Here the volume per atom of MgHgO2 (R-3m) should come out at 16.6 Å³, within 0.3 Å³. The unknown is the share of Mg replaced by Ca. We search for it with r2SCAN runs in the unnamed plane-wave code. Only a fixed set of settings is allowed: 0, 33.3, 66.7 and 100 %.

We start at 33.3 %. The result is 14.5 Å³.
The value is below the target. To find out which way to move, we add a run at 100 %. This gives 17.2 Å³.
Somewhere between 33.3 % and 100 % the target is reached. The next run, at 66.7 %, gives 15.8 Å³.
The target of 16.6 Å³ lies between the results for 66.7 % and 100 %. These are neighbouring settings. Neither result is within the tolerance. The closest is 100 %, at 17.2 Å³. A straight line between the two reaches the target at about 86 %.